# SiC (P3m1): density against pressure

We look for the pressure at which SiC (P3m1) has a density of 3.272 g/cm³. A deviation of up to 0.005 g/cm³ is accepted. Each run is a CHGNet 0.3.0 calculation with the chgnet package. Runs can be done at 0, 2.5, 5 and 7.5 GPa and nowhere else. Any answer has to come from one of these settings.

Run 1 is at 0 GPa and gives 3.172 g/cm³. The last result is too low. The relevant physics is that pressure raises the density. 2.5 GPa lies on the side this suggests. Its result is 3.214 g/cm³. A straight line through the last two points hits the target near 6.0 GPa. Running at 5 GPa, the closest setting, gives 3.249 g/cm³. From a linear estimate, the target lies at about 6.6 GPa. We pick 7.5 GPa, the nearest available setting, and get 3.275 g/cm³. This matches 3.272 g/cm³ within the tolerance. No further runs are needed.

This table gathers all runs described so far. Each row is one run, in order.

| pressure (GPa) | density (g/cm³) |
|---|---|
| 0 | 3.172 |
| 2.5 | 3.214 |
| 5 | 3.249 |
| 7.5 | 3.275 |